The task is to pick out, among 12 crystals of space group R-3 that contain oxygen, one with a density of 6.55 g/cm³, within 0.09 g/cm³. Each candidate is calculated in turn with PET-OMAD-S in UPET.

The following table gives the known mean atomic mass for every candidate.

\begin{tabular}{lr}
\hline
candidate & mean atomic mass (u) \\
\hline
AlCoO3 & 27 \\
KTaO3 & 54 \\
Li2NbSbO6 & 32 \\
Li2MoGeO6 & 28 \\
ZrSn3O8 & 48 \\
MgGeO3 & 29 \\
Li8PbO6 & 24 \\
Li2TaSbO6 & 41 \\
AgSbO3 & 56 \\
Li2TaNbO6 & 38 \\
GaInO3 & 47 \\
SrSnB2O6 & 32 \\
\hline
\end{tabular}

Among crystals of space group R-3 that contain oxygen, the mean atomic mass and the density tend to rise together in earlier results, so a higher mean atomic mass points to a higher density. This helps decide where to look. The calculation begins with GaInO3 and returns 6.90 g/cm³. The value lies above the target. A lower mean atomic mass is needed, and Li2TaSbO6, with 41 u, gives 6.50 g/cm³. That is within the tolerance, so this crystal is the one the search was looking for, found after two runs.